Target: a surface energy of 0.243 J/m², within 0.007 J/m², for one of 8 films that contain cadmium. Calculations are done one at a time with r2SCAN in the unnamed code.

The table below gives the mean nearest-neighbour distance of the candidates as found in earlier calculations.

| candidate | crystal structure | film | mean nearest-neighbour distance (Å) |
|---|---|---|---|
| Zn2CdHg2Te5(010) | Imm2 | 6.7 Å | 2.7061 |
| MgCdSe2(11-20) | R3m | 10.8 Å | 2.5579 |
| Ga4CdBi4S(010) | R3m | 8.9 Å | 2.6248 |
| ZnCd4Te4Se(100) | I-4m2 | 6.7 Å | 2.6933 |
| Cs4CdAsP(11-20) | R3m | 9.3 Å | 3.0658 |
| Cd2HgSeS2(010) | Cm | 8.3 Å | 2.5082 |
| InCdSbS(11-20) | R3m | 11.0 Å | 2.5941 |
| NaCdSb(010) | Pnma | 11.8 Å | 2.9591 |

Guide for the choice: in earlier results for films that contain cadmium, a larger mean nearest-neighbour distance mostly comes with a lower surface energy.

First candidate: ZnCd4Te4Se(100), with a surface energy of 0.308 J/m². To bring the value down, NaCdSb(010) is chosen (mean nearest-neighbour distance 2.9591 Å, larger). Result: 0.434 J/m². For NaCdSb(010) the value went the wrong way. The mean nearest-neighbour distance alone does not decide the outcome. To bring the value down, Cs4CdAsP(11-20) is chosen (mean nearest-neighbour distance 3.0658 Å, larger). Result: 0.242 J/m². Close enough to 0.243 J/m², so this crystal is the answer. Stopped after three runs.